### Search over pressure for a given lattice parameter c of NbWAsP3 (Cm)

The question is which pressure brings the lattice parameter c of NbWAsP3 (Cm) to 7.4619 Å, with a tolerance of 0.0080 Å. It is answered with PBEsol calculations in GPAW 26.7.0. Only the following settings can be computed: 0, 4, 8 and 16 GPa.

Starting at 0 GPa, the result is 7.5476 Å.

The last result is too high. Given that pressure usually shortens the lattice parameters, the search moves to 4 GPa. This setting yields 7.5028 Å.

A linear estimate based on the last two runs gives roughly 7.7 GPa. The next run uses 8 GPa, nearest to that, and yields 7.4618 Å.

With this result the target of 7.4619 Å is met within the tolerance, after three runs in total.